This search covers 12 films with (010) faces that contain oxygen and looks for an electron affinity of 3.7 eV within 0.2 eV, using LDA as implemented in GPAW for one candidate after another. The crystal structures were relaxed beforehand with r2SCAN, not with the method used for these values.

The following table collects the band gap of the candidates from earlier calculations.

| candidate | crystal structure | film | band gap (eV) |
|---|---|---|---|
| SnSiO4(010) | Cmmm | 12.9 Å | 1.48 |
| PbSO3(010) | P2_1/m | 8.1 Å | 2.26 |
| TiSiO4(010) | Pmc2_1 | 15.3 Å | 2.89 |
| ZrHfO4(010) | Pmmn | 5.4 Å | 2.37 |
| PbO2(010) | Pbcn | 5.9 Å | 0.40 |
| Bi2O3(010) | P2_1/c | 8.1 Å | 2.44 |
| Mg5ZnO6(010) | Cmmm | 6.3 Å | 2.32 |
| SrSO3(010) | P2_1/m | 10.5 Å | 3.93 |
| TiO2(010) | Pbca | 13.8 Å | 2.24 |
| LiGaO2(010) | Pna2_1 | 9.6 Å | 2.81 |
| ZrGeO4(010) | P2_1/c | 7.0 Å | 2.56 |
| LiBO2(010) | P2_1/c | 10.9 Å | 5.29 |

A useful guide for films with (010) faces that contain oxygen: in earlier results, a larger band gap mostly came with a smaller electron affinity. We choose candidates with this in mind.

First up is ZrHfO4(010), with a result of 2.8 eV. The result is below the target. We move to a smaller band gap and pick SnSiO4(010) (1.48 eV), which gives 6.0 eV. The linear estimate says a band gap of about 2.12 eV. We pick TiO2(010), whose band gap of 2.24 eV is the closest available, and obtain 5.8 eV. That is too high, so next we take a crystal with a larger band gap: Mg5ZnO6(010), whose band gap is 2.32 eV. It gives 2.4 eV. Too low. The next candidate is PbSO3(010), with a smaller band gap of 2.26 eV, and it gives 3.6 eV. That meets the target of 3.7 eV within the tolerance, and the search stops here.